We determine the pressure at which the density of VB2 (P6/mmm) reaches 5.43 g/cm³, within 0.01 g/cm³, using r2SCAN calculations in the unnamed plane-wave code. Calculations are available only at 0, 5, 10 and 15 GPa.

The calculation at 0 GPa, the starting point, gives 5.18 g/cm³. It is known that pressure raises the density. As the result was too low, the search moved to 10 GPa and obtained 5.35 g/cm³. The linear estimate from the last two runs places the target near 14.7 GPa. We run at 15 GPa, the closest available setting, and obtain 5.43 g/cm³. The target of 5.43 g/cm³ is thus met within the tolerance, and the search stops here.

In order of execution, the runs are as follows.

| pressure (GPa) | density (g/cm³) |
|---|---|
| 0 | 5.18 |
| 10 | 5.35 |
| 15 | 5.43 |